At which biaxial strain in the (0001) plane does the volume per atom of TaNbCo12Mo2 (P-6m2) come to 11.69 Å³, within 0.02 Å³? We answer this with PBE calculations in VASP. Calculations are available only at -0.5, 0, +0.5 and +1 %.

A first run at 0 % returns 11.74 Å³.

It is known that stretching a crystal usually gives it more volume. As the result was too high, the search moved to -0.5 % and obtained 11.66 Å³. The target of 11.69 Å³ lies between the results for -0.5 % and 0 %, which are neighbouring settings, but neither is within the tolerance. The closer one is -0.5 %, with 11.66 Å³. Linear interpolation between the two reaches the target at about -0.31 %.